Target: a formation energy of -0.8137 eV/atom, within 0.0800 eV/atom. Candidates: 14 crystals that contain caesium. Each is calculated in turn with PBEsol in VASP 6.6.1.

The mean atomic mass is available for all candidates. The table shows it.

| candidate | structure | mean atomic mass (u) |
|---|---|---|
| Cs3AgS | P6_3/mmc | 107.7 |
| CsRb | P2_1/m | 109.2 |
| CsTe2Se6 | R-3m | 95.8 |
| Cs2PbI3Cl3 | R3m | 106.7 |
| CsMgBr3 | R-3m | 79.4 |
| Cs2TiAg2Se4 | P4_2/mcm | 93.9 |
| Cs2BaV4O12 | P4/mmm | 42.0 |
| Cs2IF | P4/mbm | 102.9 |
| CsLi3Br4 | Pm-3m | 59.2 |
| CsNa2As | Heusler | 63.5 |
| Cs2Sn2Br3Cl3 | P-4m2 | 84.9 |
| CsAl2AgO4 | P-6m2 | 44.8 |
| CsRbSe3 | Cmc2_1 | 91.1 |
| CsK2GaCl6 | Fm-3m | 49.4 |

Earlier results for crystals that contain caesium show a trend. Those with a higher mean atomic mass mostly have a higher formation energy. This guides the choice of candidates.

CsRb is calculated first. It gives -0.0074 eV/atom.

The last result is too high. A crystal with a lower mean atomic mass is next. This is Cs2Sn2Br3Cl3, with a mean atomic mass of 84.9 u. It gives -1.4165 eV/atom.

The target should lie near a mean atomic mass of 95.3 u, by a straight line through the last two results. CsTe2Se6 has 95.8 u, the nearest value left. The calculation gives -0.0748 eV/atom.

By a straight line through the last two points, the target needs a mean atomic mass of about 89.8 u. Of the remaining crystals, CsRbSe3 is closest with 91.1 u. It yields -0.8077 eV/atom.

The condition is fulfilled by this crystal. No further candidates are examined.